## Finding the strain along [010] under uniaxial stress that gives W3Si4Ge2 (Fmm2) the density we want

For W3Si4Ge2 (Fmm2), we look for the strain along [010] under uniaxial stress that brings the density to 10.54 g/cm³, within 0.01 g/cm³. Each run uses PBEsol in GPAW. The runs are limited to -1.2, 0, +1.2 and +2.4 %, and nothing in between.

We start at +1.2 % and get 10.63 g/cm³. Right now we are too high. Here the physics helps: stretching a crystal usually lowers its density. That points us to +2.4 %, which gives 10.54 g/cm³. We are within the tolerance now, so we can stop. In total it takes two runs.